Which pressure gives Al (fcc) the wanted lattice parameter a

The goal is the pressure at which Al (fcc) has a lattice parameter a of 3.8484 Å, to within 0.0090 Å. Runs use SevenNet-l3i5 in SevenNet 0.13.0. Runs are restricted to 0, 4, 8, 12 and 16 GPa, and no other settings can be requested.

Starting at 0 GPa, the result is 4.0386 Å. So far the result is too high. It is known that pressure usually shortens the lattice parameters, so 4 GPa is the next setting to try. It gives 3.9775 Å. A straight line through the last two runs reaches the target at about 12.5 GPa. The nearest available setting is 12 GPa, which gives 3.8862 Å. The last two runs, joined by a straight line, point to about 15.3 GPa. The closest setting we can use is 16 GPa, giving 3.8490 Å. This is within the tolerance, so the search ends.